Which of 17 films with (001) faces has a surface energy of 1.21 J/m², within 0.08 J/m²? The surface energy is calculated with PBE in VASP, one candidate at a time.

The following values of mean nearest-neighbour distance come from earlier calculations on the candidates.

\begin{tabular}{lrrr}
\hline
candidate & crystal structure & film & mean nearest-neighbour distance (Å) \\
\hline
TiPtSi(001) & Pnma & 11.1 Å & 2.4883 \\
BaSiN2(001) & Cmce & 11.5 Å & 1.9788 \\
YAs(001) & rock salt & 11.7 Å & 2.8706 \\
SnSe(001) & rock salt & 12.0 Å & 2.7674 \\
AuSn4(001) & Ccce & 6.7 Å & 2.7368 \\
CaC2(001) & Cmcm & 7.1 Å & 1.7179 \\
SnSe2(001) & Fd-3m & 8.3 Å & 2.6839 \\
VO2(001) & rutile & 4.3 Å & 1.8122 \\
ScSb(001) & rock salt & 5.9 Å & 2.9218 \\
PdBiSb(001) & P-1 & 12.6 Å & 2.7835 \\
HfO2(001) & I4\_1/amd & 10.6 Å & 2.0668 \\
GaN(001) & rock salt & 8.5 Å & 2.1091 \\
TaC(001) & rock salt & 11.2 Å & 2.1868 \\
Mg4ZnO5(001) & Immm & 22.6 Å & 2.0936 \\
Ba2TiO4(001) & I4/mmm & 20.2 Å & 2.2265 \\
Mg2CuAgAs2(001) & P-4m2 & 6.6 Å & 2.8158 \\
FeMo2(001) & Fmmm & 19.3 Å & 2.5901 \\
\hline
\end{tabular}

Earlier results for films with (001) faces show that those with a larger mean nearest-neighbour distance mostly have a lower surface energy. This trend guided the choice of candidates.

The search starts with GaN(001), which gives 0.83 J/m².

The result falls short of the target. BaSiN2(001), whose mean nearest-neighbour distance is smaller at 1.9788 Å, follows and gives 1.25 J/m².

This crystal meets the target of 1.21 J/m², so the search stops here.